The task is to find the pressure giving CdS (P6_3mc) a minimum direct gap of 1.12 eV, to within 0.01 eV. Runs are done with PBE in the unnamed code. The available settings are limited to 0, 1.5, 3 and 4.5 GPa.

We start at 0 GPa and obtain 1.05 eV.

Result of the first run: too low, at the end of the range of settings. The search therefore continues on the one remaining side, with 3 GPa, which gives 1.16 eV.

A linear estimate from the last two runs puts the target near 1.9 GPa. We run at 1.5 GPa, the closest available setting, and get 1.11 eV.

The result meets the target of 1.12 eV within tolerance, and the search is complete.